Biaxial strain in the (11-20) plane required for a target minimum direct gap in Zn3CdSe2S2 (R3m)

For Zn3CdSe2S2 (R3m), the biaxial strain in the (11-20) plane is varied until the minimum direct gap is within 0.020 eV of 2.070 eV. The runs use HSE06 in VASP 6.6.1. Geometries come from a prior relaxation with r2SCAN. Only the following settings can be computed: -1.2, 0, +1.2 and +2.4 %.

The initial run is at 0 %. It gives 2.385 eV. The value is too high. A single run gives no direction, so a second run follows at +1.2 %, giving 2.235 eV.

The linear estimate from the last two runs is about +2.5 %. The closest setting that can be run is +2.4 %, and it gives 2.073 eV. With 2.073 eV at +2.4 %, the target is reached. In total, three runs were needed.